Finding the pressure that gives TiSi2 (Fddd) a chosen lattice parameter b

In this example we search for a value of the pressure. At that value, the lattice parameter b of TiSi2 (Fddd) should be 8.208 Å, give or take 0.009 Å. We use r2SCAN in the unnamed plane-wave code for every run. Keep in mind that only a few settings are available. They are 0, 2, 4 and 6 GPa.

The first run is at 6 GPa. It gives 8.104 Å. The current value is too low. Here the physics helps, since pressure usually shortens the lattice parameters. The next setting is therefore 4 GPa. It gives 8.142 Å. The last two runs define a straight line. That line hits the target near 0.5 GPa. We run at 0 GPa, the nearest setting, and obtain 8.228 Å. The target lies between the results at 0 GPa and 4 GPa. So we try 2 GPa, which lies between them. It gives 8.183 Å. The settings 0 GPa and 2 GPa are neighbours. The target of 8.208 Å lies between their results. Neither result is within the tolerance, though. The closer one is 0 GPa, with 8.228 Å. A straight line between the two results reaches the target at about 0.9 GPa.